### CdZnS2 (P3m1): finding the biaxial strain in the (10-10) plane that gives the wanted minimum direct gap

The minimum direct gap of CdZnS2 (P3m1) should come to 1.47 eV (tolerance 0.01 eV). The biaxial strain in the (10-10) plane is varied, and each setting is calculated with SCAN in VASP 6.6.1. All calculations start from structures relaxed with PBEsol. The available settings are 0, +1, +2 and +3 %, and no others can be run.

Run 1, at 0 %, yields 1.77 eV.

With the first run at the end of the range and the result too high, the search can only go one way. +2 % comes next and gives 1.58 eV.

On a linear estimate the target lies at about +3.2 %. The closest setting that can be run is +3 %: 1.48 eV.

Close enough to 1.47 eV. Stopped after three runs.